Which biaxial strain in the (001) plane brings the electronic permittivity of Al3AsP2 (Imm2) to 8.758, within 0.006? LDA calculations in VASP give the answer. We can run at 0, +0.8, +1.6 and +2.4 % only.

The first run, at +2.4 %, gives 8.812.

Because the first run already sits at the end of the available range and its result is too high, the search continues on the one remaining side with +1.6 %, which yields 8.761.

This is within tolerance of the target, so the search ends.